Here the candidates are 12 crystals of space group C2, and the target is a minimum optical phonon frequency of 100 cm⁻¹ within 4 cm⁻¹. We compute it with PET-OMat-S in UPET for one crystal at a time.

The bulk modulus of every candidate is already known from previous calculations. The values are collected here:

```
candidate      bulk modulus (GPa)
ZrTi2NbSi6Ge2               132.2
ZrTi2VSi6Ge2                133.8
ZrTi2TaSi6Ge2               134.8
Ta2NbSi3Ge3                 165.3
LuSbAs                       68.3
Co4SiGe7                    129.9
CdAg2SiSe2S2                 50.5
Si11Sn                       80.6
YSc2In3N6                   163.6
Ta3Si2Ge4                   160.0
V4Si7Ge                     166.6
TiSn3Se2S6                   37.0
```

For crystals of space group C2, earlier results suggest a simple rule: a higher bulk modulus usually means a higher minimum optical phonon frequency. We let this rule steer the search. Starting with ZrTi2VSi6Ge2, we find a minimum optical phonon frequency of 138 cm⁻¹. That is too high, so the next candidate has a lower bulk modulus: Si11Sn, with 80.6 GPa. It gives 101 cm⁻¹. The calculation for Si11Sn gives 101 cm⁻¹, which meets the target of 100 cm⁻¹, after two runs.